Calculations with CHGNet 0.3.0 in the chgnet package were performed for one candidate at a time, in order to identify among 13 crystals that contain aluminium one whose density is 3.41 g/cm³, within 0.40 g/cm³.

Known values of mean atomic mass for the candidates are given in the table.

```
candidate	structure	mean atomic mass (u)
AlGaIn2P4	Cm	56.28
GaAl3N4	P-4m2	25.84
GaAl3As4	Amm2	56.29
LiAlTe2	I-42d	72.28
AlIr	CsCl type	109.60
LiAlO2	I4_1/amd	16.48
Al5In3Sb8	Cm	90.84
Al2NiPt	P4/mmm	76.93
AlGa3P4	Pmm2	45.01
Al3Co	Cu3Au type	34.97
AlPt	CsCl type	111.03
AlRuBi2O6	P4/mmm	64.20
HfTi3AlN3	P-3m1	48.89
```

The selection was guided by earlier results for crystals that contain aluminium, in which a higher mean atomic mass is mostly accompanied by a higher density. The calculation for AlIr, taken first, gave 13.26 g/cm³. As the value exceeded the target, Al3Co, whose mean atomic mass is lower at 34.97 u, was calculated next and gave 4.23 g/cm³. The two most recent results, joined by a straight line, point to a mean atomic mass of roughly 28.19 u. GaAl3N4, with 25.84 u, is the nearest remaining candidate, and its calculation gave 3.94 g/cm³. A crystal with a lower mean atomic mass was needed after this high value, and LiAlO2, at 16.48 u, was calculated, giving 3.35 g/cm³. This crystal is thus the one that was looked for, and no further candidates were calculated.